**Adjustment of share of Zn replaced by Cd to reach a target effective hole mass in Zn4TeSe2S (P-42m)**

To establish the share of Zn replaced by Cd that gives Zn4TeSe2S (P-42m) an effective hole mass of 0.135 mₑ, within 0.004 mₑ, a series of PBEsol calculations is run in VASP. Calculations are available only at 25, 50, 75 and 100 %.

At 75 %, the starting point, the calculation gives 0.171 mₑ. The value lies above the target, but with only one point the direction in which to proceed is undetermined. A run at 25 % gives 0.220 mₑ. The change went in the wrong direction, so the search turns to the opposite side. At 100 % the value is 0.136 mₑ. The result meets the target of 0.135 mₑ within the tolerance, so the search stops after three runs.

The table below summarises every run described above, in the sequence in which it was performed.

| share replaced (%) | hole mass (mₑ) |
|---|---|
| 75 | 0.171 |
| 25 | 0.220 |
| 100 | 0.136 |